Among 13 films with (100) faces, a crystal with an ionisation energy of 5.66 eV, within 0.20 eV, is sought. Candidates are calculated one after another with PBE0@PBE, using GPAW 26.7.0. Structural relaxation had been performed separately, with LDA, before the values reported here were computed.

The table below lists the band gap of each candidate, as obtained in earlier calculations.

```
candidate        crystal structure    film  band gap (eV)
HfO2(100)                 P4_2/nmc   8.8 Å          5.637
HfGeO4(100)                   Cmmm   9.7 Å          3.303
SiGeO4(100)                 Pmn2_1   6.9 Å          3.852
CO2(100)                  P4_12_12   4.0 Å          7.509
Ga2InAs3(100)                 Imm2   8.1 Å          2.323
Al2InAs3(100)                I-4m2   8.2 Å          2.349
ZnO(100)                  P4_2/mnm   5.6 Å          4.050
Li2Bi2Se3S(100)               Imm2   5.6 Å          2.222
AlGaO3(100)                   C2/m  11.5 Å          5.905
InHO2(100)                  Pmn2_1   8.1 Å          4.095
ZnHgF4(100)                   Cmmm  14.0 Å          4.309
ZrHfO4(100)                   Pmmn   5.3 Å          4.984
LiAgS(100)                    Cmcm   6.8 Å          3.740
```

The choice of the next candidate is guided by earlier results for films with (100) faces, in which a larger band gap is mostly accompanied by a higher ionisation energy.

1. The first calculation concerns HfGeO4(100). Its ionisation energy comes out at 9.31 eV.
2. To bring the result down, a candidate with a smaller band gap is needed. The next calculation is for Li2Bi2Se3S(100), with a band gap of 2.222 eV, and gives 5.56 eV.

The crystal thus meets the target of 5.66 eV, and the search concludes.